The question here is at which share of As replaced by Sb the lattice parameter a of PbAs2O6 (P-31m) reaches 5.2702 Å, within 0.0200 Å. Calculations with PBEsol in GPAW 26.7.0 are used to answer it. Calculations are available only at the following settings: 0, 25, 50, 75 and 100 %.

Starting at 75 %, the result is 5.2217 Å.
This is too low, and from one run alone we cannot tell which way to go. A second run at 50 % gives 5.1304 Å.
The last two runs, joined by a straight line, suggest about 88 %. We therefore try 100 %, the nearest available setting, which gives 5.3161 Å.
No available setting reaches the target of 5.2702 Å within the tolerance. The neighbouring settings 75 % and 100 % give results on either side of the target, but both fall outside it. The closest is 100 %, with 5.3161 Å. A straight line between the two results would reach the target at about 88 %.

The following table gathers the runs described in this section, arranged in the order in which they were performed.

| share replaced (%) | a (Å) |
|---|---|
| 75 | 5.2217 |
| 50 | 5.1304 |
| 100 | 5.3161 |